Of 12 crystals of space group P-43m, which reaches a band gap of 1.062 eV (tolerance 0.100 eV)? Each candidate is calculated in turn with PBE in Elk. Before these calculations, each structure was relaxed with PBEsol.

Listed below, the mean atomic mass of every candidate, known beforehand.

| candidate | mean atomic mass (u) |
|---|---|
| AlGa3P4 | 45 |
| Cs4SnS4 | 87 |
| Al4Sb3As | 69 |
| LiBF4 | 16 |
| GaAl3As4 | 56 |
| Cd4Te3S | 108 |
| GaAl3N4 | 26 |
| Ge7Sn | 78 |
| TaCu3Se4 | 86 |
| Tl4SnS4 | 118 |
| Sc3AlN4 | 27 |
| ScAl3N4 | 23 |

Among crystals of space group P-43m, those with a higher mean atomic mass have mostly had a smaller band gap in earlier results. The choice follows this trend.

For ScAl3N4, calculated first, the result is 3.282 eV. Since the value is above the target, GaAl3As4 follows, with its higher mean atomic mass of 56 u. It gives 1.130 eV. This crystal is the one sought. Search complete.